### Search among crystals of space group Cmcm for a given heat capacity at 300 K

Which of 12 crystals of space group Cmcm has a heat capacity at 300 K of 26.54 J/(K·mol of atoms) within 0.30 J/(K·mol of atoms)? Heat capacity at 300 K is calculated one candidate at a time with PBEsol in VASP 6.6.1.

Below are the mean nearest-neighbour distances of all candidates, as calculated earlier.

| candidate | mean nearest-neighbour distance (Å) |
|---|---|
| InCl | 2.83 |
| CaSi | 2.74 |
| Al2Cu | 2.67 |
| YSi | 2.70 |
| CrB | 1.95 |
| HfPt | 2.72 |
| ScSi | 2.58 |
| InBr | 2.99 |
| SrCaZnN2 | 2.07 |
| AlMoB | 2.15 |
| HfNi | 2.60 |
| YGa | 2.80 |

Among crystals of space group Cmcm, those with a larger mean nearest-neighbour distance have mostly had a higher heat capacity at 300 K in earlier results, which guides the search.

Candidate 1 is HfNi, with a heat capacity at 300 K of 24.61 J/(K·mol of atoms). Below the target, so a larger mean nearest-neighbour distance is tried next. InCl, at 2.83 Å, gives 26.39 J/(K·mol of atoms). The search ends with InCl at 26.39 J/(K·mol of atoms), meeting 26.54 J/(K·mol of atoms) after two runs.